CoTe2 (single layer): matching a target film height through the biaxial strain in its plane

The task was to find the biaxial strain in its plane that brought the film height of CoTe2 (single layer) to 2.84 Å, within 0.01 Å. Each run was a PBE calculation done in VASP 6.6.1. We restricted ourselves to -1, 0, +1 and +2 %, because no calculations could be carried out at any other setting.

The first run, at 0 %, gave 2.92 Å. That was too high. To learn which way the value changed, we ran a second calculation at +1 %, which gave 2.88 Å. The last two runs defined a straight line, which met the target at about +2.0 %. We chose +2 % as the nearest setting, and it gave 2.84 Å. Since this was close enough to the target of 2.84 Å, no further runs were needed.